**Finding the biaxial strain in the (001) plane that gives ZrHfO4 (Cmmm) a set mean nearest-neighbour distance**

We sought the biaxial strain in the (001) plane at which the mean nearest-neighbour distance of ZrHfO4 (Cmmm) reached 2.1075 Å to within 0.0009 Å, using PET-OMat-S calculations in UPET 0.3.1. Runs were possible only at -1.5, 0, +1.5 and +3 %.

The first run, at 0 %, gave 2.1005 Å. Because stretching a crystal usually moves its atoms apart, and the value so far was too low, we moved to +1.5 %. It gave 2.1078 Å.

It was within the tolerance, so the search stopped there. Interpolating between runs, exactly 2.1075 Å would have been reached at about +1.44 %.